At which pressure does the mean nearest-neighbour distance of TiSnPbC (P3m1) reach 2.3952 Å, within 0.0020 Å? Calculations with PBEsol in VASP 6.6.1 answer this. Only the values 0, 1, 2 and 4 GPa can be sampled in the calculations.

At 1 GPa, the first run gives 2.3861 Å. The value so far is too low. We know that pressure usually brings the atoms closer together. The next run therefore used 0 GPa. It gave 2.3946 Å. This meets the target of 2.3952 Å within the tolerance. The search ends.